This entry searches 17 crystals that contain aluminium for a minimum direct gap of 3.5 eV, allowing a deviation of 0.1 eV. Each candidate is calculated separately with rSCAN in VASP. Before these calculations, the structures were relaxed with a different method, r2SCAN.

The candidates, together with their known mean atomic mass, are as follows:

<table>
<tr><th>candidate</th><th>mean atomic mass (u)</th></tr>
<tr><td>Al4GaSb2As3 (R3m)</td><td>65</td></tr>
<tr><td>AlInAg2Te4 (I-4)</td><td>108</td></tr>
<tr><td>ScAlBN3 (P3m1)</td><td>21</td></tr>
<tr><td>AlBiO3 (P-3m1)</td><td>57</td></tr>
<tr><td>AlGaInAs3 (P3m1)</td><td>73</td></tr>
<tr><td>BaTiAl2O6 (P4/mmm)</td><td>34</td></tr>
<tr><td>AlIn2SbP2 (P3m1)</td><td>73</td></tr>
<tr><td>YAlO3 (Cm)</td><td>33</td></tr>
<tr><td>Al5SbAs2P2 (R3m)</td><td>47</td></tr>
<tr><td>AlN (wurtzite)</td><td>20</td></tr>
<tr><td>BaHfAl2O6 (P4/mmm)</td><td>47</td></tr>
<tr><td>BaZrAl2O6 (P4/mmm)</td><td>38</td></tr>
<tr><td>Al3In2N5 (Immm)</td><td>38</td></tr>
<tr><td>Al3SbAsP (Imm2)</td><td>51</td></tr>
<tr><td>ScAlO3 (Cm)</td><td>24</td></tr>
<tr><td>Sr2AlBiO6 (Fm-3m)</td><td>51</td></tr>
<tr><td>SrTiAl2O6 (P4/mmm)</td><td>29</td></tr>
</table>

Among crystals that contain aluminium, a higher mean atomic mass has generally gone together with a smaller minimum direct gap in earlier results, and the search makes use of this.

The search begins with AlBiO3. Its minimum direct gap is calculated to be 2.0 eV. As the result falls short of the target, the next candidate should have a lower mean atomic mass. SrTiAl2O6, with 29 u, gives 1.0 eV. The outcome for SrTiAl2O6 departs from what the mean atomic mass would suggest, moving away from the target. With this in mind, the search is continued. Being too low, this result points to a crystal with a lower mean atomic mass. The choice falls on AlN (20 u), which yields 4.9 eV. The last two results, joined by a straight line, suggest a mean atomic mass of about 23 u. Among the candidates not yet calculated, ScAlO3 (24 u) is closest. It gives 3.5 eV. This value agrees with the target of 3.5 eV within the tolerance, so this crystal is the one sought.